# Which of the crystals of space group P-4m2 has the band gap we need

Which of these 9 crystals of space group P-4m2 has a band gap of 3.07 eV, to within 0.10 eV? We work through them one at a time with HSE06 in the unnamed plane-wave code. Keep in mind that the geometries were taken from an r2SCAN relaxation done beforehand.

The table below lists the mean atomic mass of each candidate, which is already known.

| candidate | mean atomic mass (u) |
|---|---|
| NbIr2Mo5 | 120 |
| Zr2AlSb3 | 96 |
| LaNbO4 | 49 |
| LuNbO4 | 55 |
| TaPt2Mo5 | 131 |
| InCuSe2 | 84 |
| ScNbO4 | 34 |
| Zr2GaSb3 | 103 |
| YNbO4 | 41 |

To pick candidates we lean on earlier results for crystals of space group P-4m2: those with a higher mean atomic mass mostly have a smaller band gap.

We begin with LaNbO4 and obtain 2.79 eV. Too low. The next candidate is YNbO4, with a lower mean atomic mass of 41 u, and it gives 3.15 eV. This is close enough to the target of 3.07 eV, and the search ends with this crystal after two runs.